Which of these 9 crystals that contain ruthenium has a density of states near the Fermi level of 1.391 states/eV per atom, within 0.030 states/eV per atom? We find out by calculating one candidate after another with vdW-DF-cx in VASP. The geometries come from an earlier relaxation with r2SCAN, not from the method used for the values. The mean atomic mass of every candidate is already known:

| candidate | structure | mean atomic mass (u) |
|---|---|---|
| PtRu | P4/mmm | 148.1 |
| Sr2HfRuO6 | C2/m | 55.1 |
| RuSn2 | I4/mcm | 112.8 |
| AlRu2W | Heusler | 103.2 |
| PtRu | WC type | 148.1 |
| SrRuO3 | I4/mcm | 47.3 |
| NiRu | P4/mmm | 79.9 |
| ZnRu2Ge | P4/mmm | 85.0 |
| ZrRuAs | P-62m | 89.1 |

Earlier results for crystals that contain ruthenium show that those with a higher mean atomic mass mostly have a higher density of states near the Fermi level. That guides the choice here.

AlRu2W first. Its density of states near the Fermi level is 1.189 states/eV per atom. Too low. So next a crystal with a higher mean atomic mass: RuSn2, whose mean atomic mass is 112.8 u. It gives 0.681 states/eV per atom. RuSn2 went the wrong way, against the rule of thumb. The mean atomic mass does not decide everything. We continue. Since that is too low, we pick a crystal with a higher mean atomic mass, namely PtRu (P4/mmm) at 148.1 u. It gives 1.391 states/eV per atom. That settles it. This crystal is the one looked for.